The task is to find which of 11 crystals that contain caesium has a mean nearest-neighbour distance of 3.916 Å, within 0.060 Å. For this, the mean nearest-neighbour distance of one candidate after another is calculated with MS2, using GPAW 26.7.0.

The following table lists the mean atomic mass of each candidate, which is already known.

<table>
<tr><th>candidate</th><th>mean atomic mass (u)</th></tr>
<tr><td>Cs4I3Br (Im-3m)</td><td>124.03</td></tr>
<tr><td>CsBr (CsCl type)</td><td>106.41</td></tr>
<tr><td>Cs2IBr (P4/mmm)</td><td>118.16</td></tr>
<tr><td>CsCuI3 (P6_3/mmc)</td><td>115.43</td></tr>
<tr><td>CsCl (P6_3/mmc)</td><td>84.18</td></tr>
<tr><td>Cs2SiF6 (Fm-3m)</td><td>45.32</td></tr>
<tr><td>CsI (CsCl type)</td><td>129.91</td></tr>
<tr><td>CsCl (CsCl type)</td><td>84.18</td></tr>
<tr><td>CsCaF3 (cubic perovskite)</td><td>46.00</td></tr>
<tr><td>CsCl (zinc blende)</td><td>84.18</td></tr>
<tr><td>Cs4IBr3 (Im-3m)</td><td>112.28</td></tr>
</table>

Earlier results for crystals that contain caesium show that those with a higher mean atomic mass mostly have a larger mean nearest-neighbour distance. This is used to guide the choice of the next candidate. The search is started with CsCuI3. Its mean nearest-neighbour distance comes out as 3.027 Å. A higher mean atomic mass should bring the value up, so CsI is chosen, with 129.91 u. Its result is 4.004 Å. From the last two results, a straight line suggests a mean atomic mass of about 128.61 u. The candidate closest to this is Cs4I3Br, with 124.03 u, and a value of 3.950 Å is found. With this crystal the target is reached, so no further candidates need to be calculated.